### Finding the share of Se replaced by Te that gives ZrTiSe4 (single layer) the right mean nearest-neighbour distance

The aim here is to find the share of Se replaced by Te at which the mean nearest-neighbour distance of ZrTiSe4 (single layer) reaches 2.6970 Å, within 0.0100 Å. Calculations with PBEsol in VASP 6.6.1 provide the answer. Runs are available at 0, 12.5, 50, 75 and 100 % and at no other settings.

A first calculation at 100 % yields 2.7880 Å. The search began at the edge of the range, where the result turned out too high. That narrowed the options to settings on one side only, and the following run, with 50 %, gives 2.6493 Å. A linear estimate from the last two runs points to roughly 67 %, so the next run uses the nearest available setting, 75 %, and yields 2.7008 Å. With that, the target of 2.6970 Å is met within the tolerance, and three runs turned out to be enough.